Screening crystals of four elements for a specified minimum optical phonon frequency

Exercise: which of 10 crystals of four elements has a minimum optical phonon frequency of 90 cm⁻¹, within 4 cm⁻¹? The minimum optical phonon frequency is calculated with PBEsol in GPAW, one candidate at a time.

From earlier calculations, the candidates have the following values of bulk modulus.

```
candidate,bulk modulus (GPa)
Al2In2SbP3 (Amm2),67.3
HfZn2SnO6 (R3),185.3
Al4SbAs2P (I-42m),70.3
AlInTeC (R3m),60.9
NbWSiC (P3m1),254.4
WMoSiC (P3m1),287.2
TaCu3As2I2 (Cmm2),31.7
GePbB2O6 (R-3),133.4
TiAlWC (P-3m1),174.1
Ge4TeSeS2 (Cm),46.6
```

Use the trend found earlier for crystals of four elements: a higher bulk modulus mostly means a higher minimum optical phonon frequency.

The first candidate is NbWSiC, with a minimum optical phonon frequency of 160 cm⁻¹. This is too high, so a crystal with a lower bulk modulus comes next: GePbB2O6, with a bulk modulus of 133.4 GPa. It gives 88 cm⁻¹. Its value matches 90 cm⁻¹ within the tolerance, so this is the crystal looked for.